Search among crystals of space group P-43m that contain bromine for a given effective electron mass

Using PBEsol in VASP 6.6.1, candidates from 12 crystals of space group P-43m that contain bromine are calculated in turn to find an effective electron mass of 0.406 mₑ, within 0.010 mₑ.

Band gap of each candidate, from earlier calculations:

| candidate | band gap (eV) |
|---|---|
| Cu4BrN | 0.806 |
| Li4BrN | 0.686 |
| Cu4Br3Cl | 0.471 |
| Ag4BrN | 0.372 |
| Cu4IBr3 | 0.580 |
| Mg4GeBr4 | 0.620 |
| Au4BrN | 1.012 |
| CuAg3Br4 | 0.481 |
| Cu4I3Br | 0.930 |
| Na3LiBr4 | 4.208 |
| Cu4BrCl3 | 0.534 |
| Cu3AgBr4 | 0.384 |

Earlier results for crystals of space group P-43m that contain bromine show that those with a larger band gap mostly have a larger effective electron mass. This guides the choice.

The search begins with Ag4BrN, whose effective electron mass is 0.236 mₑ. That is below the target, so the next candidate should have a larger band gap: Cu4I3Br, whose band gap is 0.930 eV. It gives 0.144 mₑ. The result for Cu4I3Br moved away from the target, against the rule of thumb, so the band gap is not all that counts. The search goes on. To raise the result, the next crystal has a larger band gap: Na3LiBr4, at 4.208 eV. Its calculation gives 0.399 mₑ. This is the crystal sought, and the search ends.